## A target density among crystals of space group R32 that contain oxygen

Calculations with MACE-MPA-0 in MACE are run on 12 crystals of space group R32 that contain oxygen in turn. The aim is a density of 5.57 g/cm³. The tolerance is 0.10 g/cm³.

For all candidates, the mean atomic mass is known in advance. It is listed in the following table.

| candidate | mean atomic mass (u) |
|---|---|
| LuSc2BiO6 | 57.0 |
| BaTiAl2O6 | 33.5 |
| CrCoO3 | 31.8 |
| BaHfBi2O6 | 83.0 |
| Ga3InB4O12 | 28.0 |
| LaCo2BO6 | 36.4 |
| LiCuPt2O6 | 55.7 |
| BaZrAl2O6 | 37.9 |
| BaHfAl2O6 | 46.6 |
| SnPbO3 | 74.8 |
| SrHfAl2O6 | 41.6 |
| LaLuSc2O6 | 50.0 |

Earlier results for crystals of space group R32 that contain oxygen show that those with a higher mean atomic mass mostly have a higher density. This guides the choice of candidates.

SrHfAl2O6 is calculated first. It gives 6.58 g/cm³.

The value exceeds the target. A crystal with a lower mean atomic mass is chosen next: Ga3InB4O12, at 28.0 u. It gives 4.76 g/cm³.

The last two results define a straight line in mean atomic mass. This line meets the target near 34.1 u. BaTiAl2O6 is nearest to that, at 33.5 u, and gives 4.95 g/cm³.

The result lies below the target. The search moves to a higher mean atomic mass. The next candidate is BaZrAl2O6, with 37.9 u. It yields 5.59 g/cm³.

This crystal meets the tolerance. The search among candidates is complete.